For Si3SnO8 (P2/m), the share of Si replaced by Ge is varied until the mean nearest-neighbour distance comes to 1.893 Å within 0.005 Å. Runs use LAMMPS with rigid-ion Morse. Each run must use one of the following settings: 0, 33.3, 66.7 and 100 %.

At 0 %, the first calculation gives 1.794 Å.

The first run used an end of the available range and gave a value below the target. Only settings on one side remain, so 66.7 % is run next. It gives 1.857 Å.

Continuing in the same direction to 100 % gives 1.891 Å.

That is close enough to 1.893 Å, and no further runs are made.